Which of 14 crystals that contain carbon has an elastic constant C11 of 302 GPa, within 20 GPa? Candidates are calculated one at a time with PET-OMAD-S in UPET. The table lists the formation energy for each candidate, taken from earlier calculations.

| candidate | formation energy (eV/atom) |
|---|---|
| Ge2SnPb2C (I-4m2) | 0.703 |
| TaVWC2 (R3m) | -0.439 |
| Zr3Ta2MoC6 (P3m1) | -0.735 |
| GeSn3C2 (I-4m2) | 0.665 |
| ZrAlC2 (P4/mmm) | -0.019 |
| VAlC2 (P3m1) | 0.151 |
| Hf4CN2 (I-4m2) | -1.448 |
| NbW2CN2 (P-6m2) | -0.698 |
| Si7SnC8 (F-43m) | -0.074 |
| Al2CS (P3m1) | -0.447 |
| Ta3VMoC5 (R3m) | -0.485 |
| Ge2Pb5C3 (R3m) | 1.095 |
| Si3Sn2C3 (R3m) | 0.371 |
| Ti2C (Fd-3m) | -0.723 |

In earlier results on crystals that contain carbon, formation energies and elastic constants C11 mostly move in opposite directions, a higher formation energy going with a lower elastic constant C11. The search relies on this.

Si3Sn2C3 comes first and gives 239 GPa. This is too low, so the next candidate has a lower formation energy: VAlC2, with 0.151 eV/atom. It gives 299 GPa. The crystal therefore meets the target 302 GPa, which completes the search.